# Defect formation energy of selenium vacancies: search for a target value

To find which of 13 selenium vacancies has a defect formation energy of 2.24 eV within 0.04 eV, candidates are calculated singly with MACE-MPA-0+D3(BJ) in MACE.

For each candidate, the maximum shift of a host atom is known from earlier calculations:

```
candidate   crystal structure                                                                                defect  max. shift of a host atom (Å)
MoSeS                    P3m1                                            Se vacancy (site 2 of 4), cell of 35 atoms                           0.12
ZrSeS                    Imma                                                          Se vacancy, cell of 23 atoms                           0.33
MgZnCd4Se6                 Pm                                            Se vacancy (site 2 of 6), cell of 23 atoms                           0.74
Hf2SeS3                  P3m1                                                          Se vacancy, cell of 23 atoms                           0.12
ThSeO                  P4/nmm                                                          Se vacancy, cell of 23 atoms                           0.06
W2MoSe2S4                P3m1                                            Se vacancy (site 1 of 2), cell of 35 atoms                           0.09
Al2Se3                     Cc                                            Se vacancy (site 1 of 3), cell of 29 atoms                           0.53
In4TeSe2S                P3m1                                            Se vacancy (site 2 of 2), cell of 31 atoms                           0.33
W4TeSe7                    Pm                                            Se vacancy (site 7 of 7), cell of 23 atoms                           0.10
ZrHfSe2S2                P3m1                                           Se vacancy (next to 3 Zr), cell of 23 atoms                           0.12
Mo2TeSe2S                P3m1  Se vacancy (site 1 of 2), +1.6% biaxial strain in the (0001) plane, cell of 23 atoms                           0.14
Ga3InSeS3                P3m1                                                          Se vacancy, cell of 31 atoms                           0.41
In4Se3S                  P3m1                                            Se vacancy (site 3 of 3), cell of 31 atoms                           0.32
```

Earlier data on selenium vacancies show that the defect formation energy is mostly lower where the maximum shift of a host atom is larger. This holds for selenium vacancies and directs the search.

1. The first candidate is the Se vacancy in ZrHfSe2S2, with a defect formation energy of 2.74 eV.
2. This is too high, so a crystal with a larger maximum shift of a host atom is next: the Se vacancy in In4Se3S, at 0.32 Å. It gives 2.47 eV.
3. Linear estimation places the target at a maximum shift of a host atom near 0.49 Å. Among the candidates left, the Se vacancy in Al2Se3 lies nearest, at 0.53 Å, and its result is 1.05 eV.
4. The result falls short of the target. The Se vacancy in ZrSeS, whose maximum shift of a host atom is smaller at 0.33 Å, follows and gives 2.25 eV.

This crystal satisfies the target, and no further candidates are needed.